# Which of the crystals that contain magnesium has the wanted elastic constant C11

Which of 10 crystals that contain magnesium has an elastic constant C11 of 139.38 GPa, within 4.00 GPa? The elastic constant C11 is calculated for one candidate at a time, with PBE in GPAW. From earlier calculations, we already have the formation energy for each candidate:

```
candidate              formation energy (eV/atom)
MgZn2CdO4 (P3m1)                           -1.580
MgZn2Se2S (I-4m2)                          -0.907
LiMgSn (half-Heusler)                      -0.106
MgSe (zinc blende)                         -1.257
Y2MgSe4 (spinel)                           -1.727
LaMg (CsCl type)                           -0.121
MgCd2Te3 (I-4m2)                           -0.598
MgO (rock salt)                            -2.685
MgS (rock salt)                            -1.450
MgSe (rock salt)                           -1.242
```

For crystals that contain magnesium, earlier results help. When the formation energy is higher, the elastic constant C11 is mostly lower. The choice follows this trend.

The first candidate is MgCd2Te3. Its elastic constant C11 comes out at 57.17 GPa. The value is below the target. Next is MgS, with a lower formation energy of -1.450 eV/atom. It gives 140.48 GPa. This is within the tolerance. It is the crystal we were looking for.